Using r2SCAN in the unnamed plane-wave code, we look through 12 crystals that contain indium one by one for an effective hole mass of 0.49 mₑ, within 0.02 mₑ.

Earlier calculations give the following minimum direct gaps for the candidates.

```
candidate	structure	minimum direct gap (eV)
YSc3InN5	I4mm	0.571
NaInTe2	I4/mcm	1.161
InPbAsSe	R3m	0.997
Ga2In4As3P3	Cm	0.634
Sc4InBN6	P3m1	1.104
ScAlInN3	P3m1	2.191
GaIn2BN4	Pm	0.870
GaInS3	C2/m	0.715
Li2YInO4	I-4m2	3.724
Al3GaIn2P6	P-4m2	1.964
InAgS2	I-42d	0.819
AlGa2InO6	P-3m1	2.948
```

Earlier results for crystals that contain indium show that those with a larger minimum direct gap mostly have a larger effective hole mass, which guides the choice.

We start with AlGa2InO6, which gives 1.75 mₑ.

Too high, then, so we look for a smaller minimum direct gap and pick YSc3InN5 (0.571 eV). The result is 0.39 mₑ.

The last two results, taken on a straight line, reach the target at a minimum direct gap of approximately 0.746 eV. The candidate closest to this value is GaInS3 (0.715 eV), for which the result is 0.32 mₑ.

With GaInS3, the result moves further from the target rather than closer, so the minimum direct gap alone cannot guide the search. We keep going. Since the value is too low, a crystal with a larger minimum direct gap comes next. That is Sc4InBN6, at 1.104 eV, and it yields 0.64 mₑ.

From a straight line through the last two results, the minimum direct gap we want is about 0.922 eV. The nearest remaining candidate is GaIn2BN4 (0.870 eV), giving 0.34 mₑ.

The linear estimate from the last two results is a minimum direct gap of about 0.987 eV. The closest remaining candidate is InPbAsSe, at 0.997 eV, which gives 0.50 mₑ.

This is the crystal we were looking for, so the search ends here.